Among 8 crystals of space group P4mm that contain nitrogen, the aim is to find a crystal with a volume per atom of 10.96 Å³, within 0.05 Å³. The calculations use PBEsol in SIESTA 5.4.2 and treat one candidate at a time. The following table lists the candidates and their mean atomic masses, which are already known.

```
candidate	mean atomic mass (u)
ScAl2GaN4	28.08
YSc4GaN6	35.21
YSc4AlN6	31.65
CrAlW2N2	79.11
YSc4InN6	38.97
ScAl2InN4	33.72
Ta3W3N4	115.04
YScAl2N4	30.48
```

Among crystals of space group P4mm that contain nitrogen, a higher mean atomic mass has mostly gone with a larger volume per atom in earlier results, and the search uses this as a guide. The first result is that of ScAl2GaN4: 9.50 Å³. The result is too low. Turning to a higher mean atomic mass, the next candidate is CrAlW2N2 (79.11 u), which gives 11.20 Å³. With the value too high, a candidate with a lower mean atomic mass follows. YSc4InN6, whose mean atomic mass is 38.97 u, gives 12.07 Å³. Against the rule of thumb, YSc4InN6 took the result further from the target. The mean atomic mass is therefore not all that matters, and the search proceeds. With the value too high, a candidate with a lower mean atomic mass follows. YScAl2N4, whose mean atomic mass is 30.48 u, gives 10.96 Å³. With this, the search has found the crystal it was looking for after four runs.